The question was which of 12 crystals that contain nitrogen has a band gap of 4.82 eV, within 0.20 eV. I calculated the band gap one candidate at a time with G0W0@r2SCAN in VASP. Relaxation of the structures was done earlier, with r2SCAN.

The table gives the mean atomic mass, known beforehand, for each candidate.

| candidate | mean atomic mass (u) |
|---|---|
| ZnWN2 (P6_3/mmc) | 69 |
| Mg3ZnW4N8 (C2/m) | 62 |
| AsNO (Cc) | 35 |
| SbNO (Cc) | 51 |
| Sc2GaIn2N5 (R-3m) | 46 |
| PNO (Cc) | 20 |
| LaN (rock salt) | 76 |
| Hf2GeN4 (P-3m1) | 69 |
| Sc2GaInN4 (C2/m) | 41 |
| AlIn2N3 (Imm2) | 50 |
| GaN (rock salt) | 42 |
| AlN (rock salt) | 20 |

Earlier results for crystals that contain nitrogen show that those with a higher mean atomic mass mostly have a smaller band gap, so I used that to guide the choice.

I started with Hf2GeN4, which gave 1.30 eV. Since the result was too low, I moved to a crystal with a lower mean atomic mass, GaN (42 u), and got 1.71 eV. That is too low, so the next candidate needed a lower mean atomic mass: PNO, with 20 u. It gave 7.75 eV. A straight line through the last two results puts the target at a mean atomic mass of about 31 u. Of the candidates left, AsNO comes nearest (35 u), and it gave 4.82 eV. Since this is within the tolerance, this crystal is the answer, found after four runs.